Finding the biaxial strain in the (001) plane at which PbS (rock salt) reaches a target volume per atom

The task is to bring the volume per atom of PbS (rock salt) to 27.8 Å³, within 0.1 Å³, by changing the biaxial strain in the (001) plane. Each run is a PBE calculation in CP2K. We can only run the calculation at 0, +0.75, +1.5 and +2.25 %. No other settings are available.

The first run, at 0 %, gives 27.4 Å³. With the value too low, and knowing that stretching a crystal usually gives it more volume, we choose +0.75 %. This run gives 27.8 Å³. That is within the tolerance, so the search stops here.